**Selecting from crystals that contain bismuth by volume per atom**

Calculations with PBE+D3(BJ) in the unnamed plane-wave code are used to search 10 crystals that contain bismuth. The target is a volume per atom of 24.964 Å³, with a tolerance of 0.300 Å³. One candidate is calculated at a time.

The mean atomic mass requires no new calculation. The table shows it for every candidate.

```
candidate    structure  mean atomic mass (u)
LaBiI2O2          P4mm                 105.6
BiSbTe2Se          R3m                 133.0
InBiTe2S            Cm                 122.2
Bi4Te3S3           R3m                 131.5
BiSbTe2           P3m1                 146.5
Bi3SbTe3Se3         Cm                 136.8
BiSbI               Cm                 152.5
CuBiH4            Cmmm                  46.1
BiAsTe2Se          R3m                 123.6
Bi4Se3S3          P2/m                 116.9
```

The choice is guided by a trend. For crystals that contain bismuth, those with a higher mean atomic mass mostly show a larger volume per atom.

A first calculation, for Bi4Se3S3, gives a volume per atom of 26.925 Å³.

The value is too high. A lower mean atomic mass is called for, so LaBiI2O2 comes next (105.6 u). The result is 25.079 Å³.

This is the crystal we were looking for.